### Biaxial strain in the (001) plane and the minimum direct gap of Hf2SiSnO8 (I-4m2): locating a target value

Find the biaxial strain in the (001) plane for which the minimum direct gap of Hf2SiSnO8 (I-4m2) equals 4.22 eV, within 0.01 eV. The calculations use r2SCAN and run in GPAW 26.7.0. The allowed settings are -1, 0, +1 and +2 %. We cannot run a calculation at any other setting.

We start at -1 %. The result is 4.36 eV.

The first run used a setting at one end of the range, and its value is too high. Only settings on one side remain. The next run uses +1 %. It gives 4.27 eV.

The last two runs define a straight line. On it, the target lies at roughly +2.1 %. The closest setting we can use is +2 %, which gives 4.22 eV.

The target of 4.22 eV is reached within the tolerance. The search ends after three runs.